### Searching among crystals of space group R3m for a crystal with a chosen elastic constant C12

Which of 9 crystals of space group R3m reaches an elastic constant C12 of 85.03 GPa, within 3.00 GPa? To answer this, the elastic constant C12 is computed with MACE-MPA-0 in MACE 0.3.16 for one candidate at a time. For each candidate, the mean nearest-neighbour distance is known from previous calculations. The values are as follows.

| candidate | mean nearest-neighbour distance (Å) |
|---|---|
| In5Au2Sb7 | 2.80 |
| MoSiC2 | 1.93 |
| La2AgIrSb2 | 2.80 |
| HfSi4C5 | 1.93 |
| TaAlSiC | 2.23 |
| TaNb3B3C | 2.28 |
| MgSiN2 | 1.80 |
| Mg2ZnCdTe4 | 2.78 |
| AlGa7As6N2 | 2.28 |

The choice is guided by earlier results for crystals of space group R3m, where the elastic constant C12 is mostly lower when the mean nearest-neighbour distance is larger. Starting the search, AlGa7As6N2 is calculated first and gives 60.77 GPa. With the last result too low, MoSiC2 is chosen next for its smaller mean nearest-neighbour distance of 1.93 Å. Its calculation gives 76.96 GPa. Since the result lies below the target, a crystal with a smaller mean nearest-neighbour distance is taken next: MgSiN2, at 1.80 Å, which gives 83.63 GPa. The result matches the target of 85.03 GPa within the tolerance, so the search stops with this crystal.